This search finds the number of layers that brings the electron affinity of CaCl2 (R-3m) to 1.84 eV, with a tolerance of 0.01 eV. All runs were done with HSE06@PBE in GPAW 26.7.0. Before these calculations, all structures had been relaxed with rev-vdW-DF2. Only the settings 1, 2, 3 and 5 layers can be used here, so any value in between has to be judged from these runs.

The first run, at 3 layers, gives 1.81 eV.

This falls short of the target, but the direction of change is not yet known. A run at 5 layers gives 1.84 eV.

This falls inside the tolerance, so no further runs are needed. In total the search took two runs.